**The band gap of GeO2 (rutile) as a function of biaxial strain in the (001) plane**

For GeO2 (rutile), the task is to locate the biaxial strain in the (001) plane that gives a band gap of 3.29 eV, with a tolerance of 0.02 eV. The runs are done with HSE06@PBE in GPAW 26.7.0. The geometries entering these calculations come from an earlier relaxation with PBEsol. The calculations can only be run at the following settings: -1.2, 0, +1.2 and +2.4 %.

At 0 %, the starting point, the result is 3.41 eV. We are above the target, and with only one run the way forward is not clear. At −1.2 % the value is 3.56 eV.

Drawing a straight line through the last two results, we expect the target near +1.0 %. We run the closest available setting, +1.2 %, and obtain 3.30 eV. The result therefore meets the target of 3.29 eV within the tolerance, and we end the search.

The runs described above are listed in the next table in the order in which they were made.

```
strain (%),band gap (eV)
0,3.41
-1.2,3.56
1.2,3.30
```